### Finding the share of Nb replaced by Ta at which NbP (I4_1md) has the desired density

Calculations with PET-MAD-S 1.6, run in UPET, are used to find the share of Nb replaced by Ta that gives NbP (I4_1md) a density of 10.134 g/cm³ within 0.200 g/cm³. The runs are restricted to the settings 0, 25, 50, 75 and 100 %. Intermediate values cannot be computed.

A first run is made at 100 %. It gives 11.224 g/cm³.

The first value, obtained at the extreme setting, exceeds the target. Only one side is left open, and the next run, with 50 %, gives 8.791 g/cm³.

From a straight line through the last two points, about 78 % is expected to meet the target. The nearest setting is 75 %, and it gives 9.995 g/cm³.

This is within the tolerance, and the search ends here.